## Adjusting biaxial strain in the (0001) plane to reach a set mean nearest-neighbour distance for Nb3V3Sn2 (R32)

Search over the biaxial strain in the (0001) plane for Nb3V3Sn2 (R32), target mean nearest-neighbour distance 2.600 Å, tolerance 0.001 Å. Method LDA, program GPAW 26.7.0. Settings that can be run are limited to -0.8, 0, +0.8 and +1.6 %.

Run 1, at 0 %, gives 2.593 Å. The value is too low. Stretching a crystal usually moves its atoms apart, so the search moves to +0.8 %, which gives 2.600 Å. The target was 2.600 Å, and this result is within tolerance. Done.